To identify which of 12 crystals that contain sodium has a band gap of 3.877 eV, within 0.100 eV, candidates are calculated singly with rSCAN in GPAW. Prior to these calculations, the structures were relaxed with PBEsol. The table below gives the known mean atomic mass of each candidate.

```
candidate,structure,mean atomic mass (u)
Na4SiGeO6,Cm,24.1
Na4H3Cl,Pm-3m,16.3
NaTaN2,R-3m,58.0
NaAgCl2,R-3m,50.4
NaNbO3,R3c,32.8
NaGaSiGeO6,C2,28.9
Cs2NaScCl6,Fm-3m,54.6
NaNO3,R-3c,17.0
Cs2NaScI6,Fm-3m,109.5
CsNaPb2Br6,P4/mmm,105.0
CsNaPb2I6,P4/mmm,133.2
NaLiSi4N6,Cm,18.9
```

In earlier results for crystals that contain sodium, the band gap is mostly smaller when the mean atomic mass is higher. This relation is used to select the next candidate. The calculation for Cs2NaScI6, chosen first, gives a band gap of 2.569 eV. This is below the target, so the next candidate has a lower mean atomic mass: NaTaN2, with a mean atomic mass of 58.0 u. It gives 1.616 eV. The result of NaTaN2 did not follow the working rule and moved away from the target. Other factors besides the mean atomic mass are involved, and further candidates are calculated. Since the value falls short of the target, a crystal with a lower mean atomic mass is chosen next. This is Na4H3Cl, at 16.3 u, which gives 3.878 eV. The result agrees with the target of 3.877 eV within the tolerance. The search ends with this crystal.